Which strain along [0001] under uniaxial stress brings the density of NbN (NiAs type) to 8.094 g/cm³? We accept results within 0.007 g/cm³. Each run is done with VASP 6.6.1 at the r2SCAN level. Only the settings -1, 0, +1 and +2 % are available for runs.

The search begins at 0 %, with a result of 8.140 g/cm³. The search stands at a value that is too high. It is known that stretching a crystal usually lowers its density. Following that, the next setting is +2 %. It gives 8.043 g/cm³.

Drawing a straight line through the last two results gives about +0.9 %. The next run is at +1 %, the nearest option. The result is 8.092 g/cm³. This value is close enough to the target of 8.094 g/cm³. The search took three runs.

The table below lists every run described above, in the order it was made.

```
strain (%)	density (g/cm³)
0	8.140
2	8.043
1	8.092
```